Goal: find the number of layers at which the band gap of GeBiTe3 (P-31m) reaches 0.29 eV, within 0.04 eV. Calculations with rVV10 in the unnamed plane-wave code answer this. The settings open to us are limited to 1, 2, 3 and 4 layers.

First run at 1 layer gives 0.90 eV.

The first run used an extreme setting and gave a value that is too high, so only settings on one side remain. Next is 2 layers, which gives 0.45 eV.

Not far enough yet. The next run, further along at 3 layers, gives 0.29 eV.

Close enough to 0.29 eV, and the search stops here.